Tuning the Debye temperature of PbSe (rock salt) through the share of Se replaced by Te

The goal is to find the share of Se replaced by Te at which the Debye temperature of PbSe (rock salt) comes to 167.49 K, give or take 0.80 K. The tool for this is PET-OMAD-S, run in UPET. The calculations could be run only at 0, 25, 50, 75 and 100 %.

We start at 0 %. The result is 175.36 K.

Starting at one end of the range gave a value above the target. The search can now only go in one direction. It continues with 50 %. The result there is 167.70 K.

At 50 %, the result is 167.70 K. That meets the target of 167.49 K. The search took two runs.